The search covers 10 crystals of space group R3m. The goal is an effective electron mass within 0.010 mₑ of 0.216 mₑ, computed with AK13 in VASP 6.6.1 for one candidate after another. All structures were taken from an earlier relaxation with r2SCAN. The table lists the minimum direct gap of each candidate, taken from earlier calculations.

\begin{tabular}{lr}
\hline
candidate & minimum direct gap (eV) \\
\hline
B7Sb2As2P3 & 1.57 \\
SiC & 4.01 \\
AlGa3InSb5 & 0.38 \\
AlGa3InP5 & 2.04 \\
Al7Sb2As2P3 & 1.55 \\
Ga3B2P5 & 1.16 \\
AlGa3InN5 & 1.47 \\
ZnAlSbTe & 2.14 \\
AlGa3InAs5 & 0.96 \\
AlGaIn2Sb4 & 0.35 \\
\hline
\end{tabular}

Among crystals of space group R3m, a larger minimum direct gap has mostly gone with a larger effective electron mass in earlier results, and the search uses this.

For SiC, the first candidate, the calculated effective electron mass is 0.392 mₑ. The result lies above the target. A crystal with a smaller minimum direct gap comes next, ZnAlSbTe (2.14 eV), and gives 0.215 mₑ. That matches the target of 0.216 mₑ, and the search among the crystals stops here.